Using SIESTA 5.4.2 with LDA, we search for the share of Si replaced by C that gives Si (diamond) a volume per atom of 5.9 Å³, accepting any result within 0.7 Å³ of this value. Runs are available at 0, 37.5, 62.5, 75 and 100 % and at no other setting.

At 0 %, the starting point of the search, the result is 19.9 Å³.

With the first run placed at the outermost setting and its result above the target, every remaining candidate lies on one side. The next step is 37.5 %, and it gives 12.4 Å³.

Drawing a straight line through the two most recent results, we estimate that the target is reached near 70 %. We therefore run at 75 %, the closest available setting, and obtain 7.9 Å³.

A linear estimate based on the two latest runs puts the target near 92 %. Running at 100 %, the nearest available setting, we obtain 5.6 Å³.

The result therefore agrees with the target of 5.9 Å³ within the tolerance, and no further runs are needed.

The runs described above are listed in the table below in the order in which they were carried out.

| share replaced (%) | volume per atom (Å³) |
|---|---|
| 0 | 19.9 |
| 37.5 | 12.4 |
| 75 | 7.9 |
| 100 | 5.6 |